# Screening of sheets that contain sulfur for effective hole mass

Which of 12 sheets that contain sulfur has an effective hole mass of 0.178 mₑ, within 0.040 mₑ? To answer this, the effective hole mass is calculated for one candidate at a time with PBE+D3(BJ) in the unnamed code.

Each candidate's band gap, from earlier calculations, appears in the table below.

| candidate | form | band gap (eV) |
|---|---|---|
| W4S3O5 | 2 layers | 0.93 |
| Sb4Se3S3 | 2 layers | 0.33 |
| ZrHf2Se4S2 | 2 layers | 0.45 |
| NbReMoS6 | single layer | 1.25 |
| SiS2 | 2 layers | 3.19 |
| ZrHf2Te2S4 | single layer | 0.42 |
| Sn4Se5S3 | 2 layers | 0.75 |
| W2MoSeS5 | single layer | 1.79 |
| Mo3Se2S4 | single layer | 1.71 |
| BiSbS2I2 | single layer | 1.63 |
| Sn3Se5S | 2 layers | 0.71 |
| ZnGa2S4 | single layer | 1.24 |

Guided by earlier results for sheets that contain sulfur, in which a larger band gap mostly came with a larger effective hole mass, the search picks its candidates accordingly. As a starting point, Mo3Se2S4 is calculated, giving an effective hole mass of 0.636 mₑ. Too high a result leads to ZnGa2S4, a candidate with a smaller band gap (1.24 eV). The calculation gives 0.592 mₑ. This is too high, so a crystal with a smaller band gap comes next: Sn4Se5S3, whose band gap is 0.75 eV. It gives 0.407 mₑ. Since the result exceeds the target, the next candidate is ZrHf2Se4S2, with a smaller band gap of 0.45 eV. Its result is 0.184 mₑ. The result matches the target of 0.178 mₑ within the tolerance, so this is the crystal that was looked for.